The question is at which biaxial strain in the (001) plane the volume per atom of WMoS4 (Pm) reaches 17.38 Å³, within 0.03 Å³. I answered it with GFN1-xTB calculations in tblite. For this one, runs can be done at 0, +0.75, +1.5 and +2.25 % and nowhere in between.

The run at +1.5 % is the starting point, and it yields 17.60 Å³. At this point the result is too high. The physics helps here: stretching a crystal usually gives it more volume. So +0.75 % is the sensible next step, and it returns 17.39 Å³. That is within the tolerance, so the search stops here.